# Which biaxial strain in the (001) plane gives CsO (Immm) the wanted mean nearest-neighbour distance

At what biaxial strain in the (001) plane does the mean nearest-neighbour distance of CsO (Immm) reach 2.238 Å, within 0.001 Å? Calculations with PET-MAD-S 1.6 in UPET 0.3.1 answer this. Calculations can be run at -1.2, 0, +1.2 and +2.4 % and at no other settings.

At -1.2 %, the first result is 2.221 Å. The value so far is too low. It is known that stretching a crystal usually moves its atoms apart. The next setting is therefore +1.2 %. It gives 2.233 Å.

The last two points, joined by a straight line, meet the target at about +2.2 %. The closest setting on offer is +2.4 %. There the value is 2.239 Å. The search ends here, after three runs. The result is within the tolerance.